A mean nearest-neighbour distance of 1.796 Å, within 0.001 Å, was sought for VCrB7C (Pm) by varying the biaxial strain in the (001) plane. All runs were performed with MACE-MPA-0 in MACE 0.3.16. Only the values 0, +0.75, +1.5 and +2.25 % can be sampled in the calculations.

The calculation at 0 %, the first of the series, gave 1.800 Å. With the first run placed at the end of the range and its value found to be too high, the settings on one side were excluded. The calculation at +0.75 % followed and gave 1.796 Å. This result is within the tolerance, so the search was concluded.